## Hf3CN2 (P2/m): setting the density by biaxial strain in the (100) plane

Goal: find the biaxial strain in the (100) plane at which the density of Hf3CN2 (P2/m) reaches 13.15 g/cm³, within 0.03 g/cm³. Calculations with PBEsol in VASP 6.6.1 are used to answer this. We can run at 0, +1, +2 and +3 %, with nothing in between.

Starting point 0 % yields 13.70 g/cm³.

Because stretching a crystal usually lowers its density, a value that is too high means stepping toward +2 %. Result: 13.32 g/cm³.

The target should fall at about +2.9 %, going by a straight line through the last two runs. +3 % is the nearest available choice and gives 13.14 g/cm³.

This meets the tolerance. Search finished.